Which of 11 crystals with the antifluorite structure has a density of states near the Fermi level of 0.31 states/eV per atom, within 0.01 states/eV per atom? The density of states near the Fermi level is calculated for one candidate at a time, with WC in FLEUR MaX-R8.1. The structures used here come from an earlier relaxation with r2SCAN.

The table below lists the mean atomic mass of each candidate, which is already known.

\begin{tabular}{lr}
\hline
candidate & mean atomic mass (u) \\
\hline
Al2Cu & 39.2 \\
In2Pd & 112.0 \\
Al2Pt & 83.0 \\
Al2Au & 83.6 \\
Al2Co & 37.6 \\
Ga2Au & 112.1 \\
Al2Pd & 53.5 \\
Al2Rh & 52.3 \\
Al2Ir & 82.1 \\
Al2Ni & 37.6 \\
Ga2Pd & 82.0 \\
\hline
\end{tabular}

Earlier results indicate that, for crystals with the antifluorite structure, the density of states near the Fermi level is mostly lower where the mean atomic mass is higher. The choice of candidates follows this pattern. Calculating Al2Ni first gives a density of states near the Fermi level of 0.43 states/eV per atom. To bring the value down, the search moves to a higher mean atomic mass. With 82.0 u, Ga2Pd is chosen, and it gives 0.38 states/eV per atom. This is too high, so a crystal with a higher mean atomic mass is tried next: In2Pd, whose mean atomic mass is 112.0 u. It gives 0.39 states/eV per atom. For In2Pd, the result moved away from the target. This shows that the mean atomic mass is not the whole story. The search goes on from here. Since the value is too high, we turn to Ga2Au, with a higher mean atomic mass of 112.1 u. The result is 0.31 states/eV per atom. That matches the target of 0.31 states/eV per atom, so this is the crystal that was sought.